**Finding the share of Se replaced by S that gives ZnSe (zinc blende) a chosen band gap**

Using GLLB-SC in GPAW 26.7.0, we search for the share of Se replaced by S at which the band gap of ZnSe (zinc blende) equals 3.268 eV, give or take 0.070 eV. We take the structures as relaxed with PBEsol, a separate method from the one behind the tabulated values. Calculations are available only at 0, 25, 50, 75 and 100 %, so the answer has to be one of these settings.

The search opens with a run at 0 %, which gives 2.364 eV. Starting from the end of the range gave a value that was too low. That leaves settings on one side only. With 50 % the result is 2.887 eV. A linear estimate based on the last two results gives about 86 %. The closest setting available is 75 %, and there the result is 3.281 eV. This lies within the tolerance, so 3.268 eV counts as reached after three runs in total.